This section determines the share of S replaced by Te at which the formation energy of Cd3SeS2 (Cm) reaches -0.69 eV/atom, within 0.01 eV/atom. The question is answered by calculations with r2SCAN in the unnamed plane-wave code. Only the settings 0, 25, 50, 75 and 100 % are accessible to calculation.

The search begins at 75 %, where the result is -0.66 eV/atom. As the value is too high and the direction of change is not yet known, a second run at 100 % is performed, with a result of -0.62 eV/atom. A straight line fitted to the last two values meets the target at approximately 56 %. The run at 50 %, the setting closest to this estimate, returns -0.70 eV/atom. This agrees with the target within the tolerance, so no further calculation is required.